**Finding the share of Ga replaced by In that gives Ga3AsP2 (Cmc2_1) the wanted formation energy**

Question: which share of Ga replaced by In brings the formation energy of Ga3AsP2 (Cmc2_1) to -0.2519 eV/atom, within 0.0080 eV/atom? We use PET-OMAD-S calculations in UPET to find out. You can run the calculation at 0, 16.7, 66.7, 83.3 and 100 %, but at no other setting.

The first run is at 0 %. It gives -0.3664 eV/atom. The first run used the setting at one end of the range, and its value is too low. Only settings on one side are left. The next run uses 66.7 %. It gives -0.2514 eV/atom. This is close enough to -0.2519 eV/atom. We stop after two runs.